Target: a maximum zone-centre phonon frequency without LO shift of 330.4 cm⁻¹ for MgScSe2I (I-4m2), within 2.0 cm⁻¹, set by pressure. Runs use r2SCAN in GPAW. Calculations are available only at 0, 1.5, 3, 4.5 and 6 GPa.

At 6 GPa, the first result is 340.4 cm⁻¹.
With the first run at an extreme setting giving too high a value, the search can continue on one side only. It continues with 4.5 GPa, which gives 329.9 cm⁻¹.
This meets the target within the tolerance, and no further runs are needed.
Interpolation between the runs puts exactly 330.4 cm⁻¹ at about 4.57 GPa.